**Screening crystals of the CsCl type that contain palladium by Fermi velocity**

We search 8 crystals of the CsCl type that contain palladium for a Fermi velocity of 10.6 ×10⁵ m/s, within 0.2 ×10⁵ m/s. Candidates are calculated one by one with PBEsol in CP2K 2026.2.

Each candidate's volume per atom, taken from earlier calculations:

```json
[
  {"candidate": "TiPd", "volume per atom (Å³)": 15.46},
  {"candidate": "CuPd", "volume per atom (Å³)": 13.20},
  {"candidate": "FePd", "volume per atom (Å³)": 13.67},
  {"candidate": "PdSn", "volume per atom (Å³)": 19.05},
  {"candidate": "LiPd", "volume per atom (Å³)": 12.77},
  {"candidate": "MnPd", "volume per atom (Å³)": 14.61},
  {"candidate": "InPd", "volume per atom (Å³)": 17.36},
  {"candidate": "ZnPd", "volume per atom (Å³)": 13.82}
]
```

For crystals of the CsCl type that contain palladium, earlier results show that a larger volume per atom mostly goes with a higher Fermi velocity. This guides the choice.

We start with MnPd, which gives 6.5 ×10⁵ m/s. That is too low. So we take a crystal with a larger volume per atom: InPd, at 17.36 Å³. It gives 10.5 ×10⁵ m/s. This crystal fits. No further candidate is needed.